The aim is to find the biaxial strain in the (100) plane that brings the mean nearest-neighbour distance of ZnCdHg2S4 (Amm2) to 2.484 Å, with a tolerance of 0.002 Å. Runs were done with Stillinger-Weber in LAMMPS 22 Jul 2025. Only a fixed set of settings can be used for the runs, namely 0, +1.5, +3 and +4.5 %.

At 0 %, a value of 2.441 Å is obtained. The value so far is too low. Since stretching a crystal usually moves its atoms apart, the next run uses +3 %, which gives 2.472 Å. A straight line through the last two runs reaches the target at about +4.2 %. The nearest available setting is +4.5 %, which gives 2.484 Å. That lies within the tolerance, and no further runs were needed.

A summary of all runs, in the order of execution, is given here.

```
strain (%)	mean nearest-neighbour distance (Å)
0	2.441
3	2.472
4.5	2.484
```